Goal: find the strain along [0001] under uniaxial stress at which SrTiSnPbO6 (R3m) has a uniaxial stress of -1.56 GPa (±0.30 GPa). All runs used PET-MAD-S 1.6 in UPET. Runs are only available at -1.5, -0.75, +0.75 and +1.5 %.

The first run, at +0.75 %, gives 1.65 GPa. More stretching needs more tensile stress. With the current value too high, that points to -0.75 %, and the run there gives -1.45 GPa. That is within the tolerance, so the search stops here.